## A worked example: screening crystals of four elements by effective hole mass

We have 11 crystals of four elements, and we want to find one with an effective hole mass of 1.760 mₑ, within 0.070 mₑ. The effective hole mass is calculated with SCAN in VASP, one candidate at a time. Before these calculations, the crystal structures had been relaxed with PBEsol.

Before we begin, it helps to look at the minimum direct gap of each candidate. The values come from earlier calculations and are shown below.

```
candidate           minimum direct gap (eV)
Mg2TiGeO6 (R3)                        3.759
BaGe3SnO9 (P-6c2)                     3.632
Ba2SrZr3O9 (Pmm2)                     4.050
B5SbAs2P2 (I-4m2)                     0.545
HfTiPb2O6 (P4/mmm)                    2.023
Y2GaInO6 (P-6m2)                      3.125
Ga5SbAs2P2 (I-4m2)                    0.717
Al2GaIn2Sb5 (Cm)                      0.503
SrHfCO (P3m1)                         1.978
Li2TaNbO6 (R-3)                       3.427
Mg2Pb3SeS4 (R3m)                      1.099
```

Earlier calculations on crystals of four elements show a trend that guides our choice: crystals of this kind with a larger minimum direct gap mostly have a larger effective hole mass. The first candidate is SrHfCO. Its effective hole mass comes out as 1.449 mₑ. Since the value is too low, a crystal with a larger minimum direct gap is chosen next. This is HfTiPb2O6, with 2.023 eV, and it gives 0.454 mₑ. With HfTiPb2O6, the value went the wrong way, even though the rule of thumb suggested otherwise. This shows that the minimum direct gap alone does not decide the result. The search goes on. Since the value is too low, a crystal with a larger minimum direct gap is chosen next. This is Li2TaNbO6, with 3.427 eV, and it gives 1.808 mₑ. This falls within the tolerance, so the search is complete after three runs, and this crystal is our answer.